Target: mean nearest-neighbour distance of TaAlO4 (C2/m) equal to 1.8549 Å (tolerance 0.0004 Å). Varied: strain along [010] under uniaxial stress. Method: r2SCAN, VASP. Runs exist for -2.25, -1.5, -0.75 and 0 % only. Other settings are not covered.

A first calculation at -0.75 % gives 1.8613 Å.

The current value is too high. Since stretching a crystal usually moves its atoms apart, the next setting is -1.5 %, which gives 1.8580 Å.

Fitting a straight line to the last two results puts the target near -2.20 %. The run at -2.25 %, the closest available setting, gives 1.8548 Å.

That lies within the tolerance, so no further runs are made.